### Finding the biaxial strain in the (0001) plane that gives K3Sb2Cl9 (P321) a chosen band gap

At which biaxial strain in the (0001) plane does the band gap of K3Sb2Cl9 (P321) reach 3.031 eV, within 0.010 eV? Calculations with HSE06@PBE in GPAW 26.7.0 answer this. Relaxation of the structures was done separately, with r2SCAN. Calculations are available only at -3, -1.5, 0, +1.5 and +3 %.

At 0 %, the first run gives 3.154 eV. The result lies above the target, and one run cannot tell which way to move. Trying +3 % gives 3.303 eV.

A straight line through the last two runs reaches the target at about -2.5 %. The nearest available setting, -3 %, gives 3.034 eV. The result is within the tolerance, and no further run is needed.